Finding a crystal with a given maximum gap near the Fermi level among point defects in crystals that contain titanium

The question was which of 15 point defects in crystals that contain titanium reaches a maximum gap near the Fermi level of 0.869 eV within 0.100 eV, and we answered it by calculating one candidate at a time with PBEsol in Quantum ESPRESSO 7.5.

For each candidate the change in volume per atom is already known from earlier calculations:

```json
[
  {"candidate": "TiMnO3", "crystal structure": "R3c", "defect": "Ag-doped, cell of 40 atoms", "change in volume (%)": 0.8},
  {"candidate": "TiP2O7", "crystal structure": "Pa-3", "defect": "As-doped, cell of 40 atoms", "change in volume (%)": 0.5},
  {"candidate": "ZrHfTi2O8", "crystal structure": "Cmm2", "defect": "3.12% P", "change in volume (%)": 3.5},
  {"candidate": "TiSiO4", "crystal structure": "P2/c", "defect": "4.17% N", "change in volume (%)": 1.4},
  {"candidate": "TiNiSi", "crystal structure": "half-Heusler", "defect": "25% Co", "change in volume (%)": 0.2},
  {"candidate": "Zr2TiPb3O9", "crystal structure": "Pm", "defect": "5.56% P", "change in volume (%)": 5.6},
  {"candidate": "TiZnO3", "crystal structure": "R3c", "defect": "12.5% Al", "change in volume (%)": -0.8},
  {"candidate": "TiO2", "crystal structure": "P4_2/mnm", "defect": "12.5% Pd", "change in volume (%)": 0.6},
  {"candidate": "HfTiSi2C4", "crystal structure": "P3m1", "defect": "Ga-doped, cell of 32 atoms", "change in volume (%)": 1.1},
  {"candidate": "KTiCuN2", "crystal structure": "P-4m2", "defect": "16.7% Sr", "change in volume (%)": -1.4},
  {"candidate": "TiSi3O8", "crystal structure": "Immm", "defect": "P-doped, cell of 36 atoms", "change in volume (%)": 13.0},
  {"candidate": "ZrTiPb2O6", "crystal structure": "Amm2", "defect": "8.33% N", "change in volume (%)": 0.2},
  {"candidate": "Na2TiMoO6", "crystal structure": "R3", "defect": "Al-doped, cell of 40 atoms", "change in volume (%)": -1.9},
  {"candidate": "TiC", "crystal structure": "zinc blende", "defect": "As-doped, cell of 32 atoms", "change in volume (%)": 3.3},
  {"candidate": "SrTiO3", "crystal structure": "P4/mmm", "defect": "16.7% N, +1% biaxial strain in the (001) plane", "change in volume (%)": 1.6}
]
```

Among point defects in crystals that contain titanium, a larger change in volume per atom has mostly gone with a smaller maximum gap near the Fermi level in earlier results, and this guides which candidate to try. Starting with Al-doped Na2TiMoO6, we obtain 1.701 eV. The result exceeds the target, so the next choice was SrTiO3 with 16.7% N, with its larger change in volume per atom of 1.6 %. It gives 0.711 eV. Joining the last two results by a straight line suggests a change in volume per atom of roughly 1.0 %. The closest remaining candidate is Ga-doped HfTiSi2C4, at 1.1 %, which yields 0.893 eV. With this the target of 0.869 eV is met within the tolerance, and this crystal is the answer.